# Al2SbP (P-4m2): adjusting pressure to reach a set mean nearest-neighbour distance

The mean nearest-neighbour distance of Al2SbP (P-4m2) should come to 2.427 Å, within 0.002 Å. The pressure that achieves this is sought with PBEsol in VASP 6.6.1. Runs are possible only at 0, 1, 2 and 4 GPa.

At 0 GPa, the first result is 2.473 Å.

Current value: too high. It is known that pressure usually brings the atoms closer together. Accordingly, 2 GPa comes next and gives 2.449 Å.

By a linear estimate, the target lies near 3.8 GPa. The next run uses the nearest setting, 4 GPa, and returns 2.428 Å.

Close enough to 2.427 Å. The search stops after three runs.